The question in this part is which of 10 films that contain gold has a surface energy of 1.11 J/m², within 0.03 J/m², where the surface energy is calculated for one candidate at a time with PBE in Quantum ESPRESSO.

The mean nearest-neighbour distance of each candidate is already known from earlier calculations and is listed in the table below.

| candidate | crystal structure | film | mean nearest-neighbour distance (Å) |
|---|---|---|---|
| Ni2Au(100) | C2/m | 19.6 Å | 2.5551 |
| AuSn4(110) | Ccce | 5.8 Å | 2.8163 |
| ScAuGe(11-20) | P6_3mc | 6.5 Å | 2.6825 |
| Cd2CuAuPb2(110) | F222 | 7.1 Å | 2.7709 |
| CoAuSi2(100) | Pmn2_1 | 3.5 Å | 2.2352 |
| RbAu(110) | CsCl type | 8.9 Å | 3.5931 |
| Au2Pd(001) | I4/mmm | 18.1 Å | 2.8331 |
| La2Au2SnAs(11-20) | P-6m2 | 4.7 Å | 2.8884 |
| Mg3Au(0001) | P6_3/mmc | 4.3 Å | 2.7693 |
| LaAu2Si2(100) | I4/mmm | 8.8 Å | 2.6301 |

Previous results for films that contain gold reveal a tendency for a larger mean nearest-neighbour distance to accompany a lower surface energy, and the candidates were chosen with this in mind.

I started with AuSn4(110), and its surface energy comes out as 0.34 J/m². As this is too low, a crystal with a smaller mean nearest-neighbour distance was needed, so CoAuSi2(100) (mean nearest-neighbour distance of 2.2352 Å) came next and gave 1.13 J/m². This is close enough to the target of 1.11 J/m², so this crystal is the one that was sought, found after two runs.